I looked for the strain along [0001] under uniaxial stress at which GeSn (P3m1) has a mean nearest-neighbour distance of 2.6002 Å, allowing 0.0010 Å either way, using PBEsol in GPAW. The calculations can only be carried out at -3.6, -2.4, -1.2 and 0 %, so the answer is limited to these settings.

A first run at 0 % gave a value of 2.6090 Å.

With the result too high, I relied on the fact that stretching a crystal usually moves its atoms apart. That points towards -1.2 %, which gave 2.5998 Å.

As this is within the tolerance, no further runs were needed. The search took two runs in total.